The objective is a transverse strain of −0.15 % for Si3Ge2SnC2 (Cm), to within 0.03 %, by adjusting the strain along [100] under uniaxial stress. Each run is a PBE calculation in GPAW 26.7.0. Calculations are available only at the following settings: -2, -1, +1 and +2 %.

The search begins at +2 %, which gives −0.34 %. With the result too low, the next setting is chosen on the side indicated by physics: a crystal that is stretched in one direction usually shrinks across it. The run at +1 % returns −0.17 %. The result agrees with the target of −0.15 % within the tolerance, so no further runs are needed.